## Finding the share of Sn replaced by Si that gives SnS2 (CdI2 type) a chosen lattice parameter c

Target: a lattice parameter c of 5.8631 Å for SnS2 (CdI2 type), within 0.0010 Å. The setting to vary is the share of Sn replaced by Si. All runs use rVV10 in the unnamed code. Settings are fixed in advance. They are 0, 5.56, 11.11 and 16.67 %, and runs are possible at these only.

First run: at 0 %, the value is 5.8358 Å.

The first run used the setting at one end of the range. Its value was too low. Only settings on one side remain. The next run uses 11.11 %. It gives 5.8445 Å.

The last step went the right way. It did not go far enough. The next run is at 16.67 %. It gives 5.8638 Å.

This is within the tolerance. The search ends.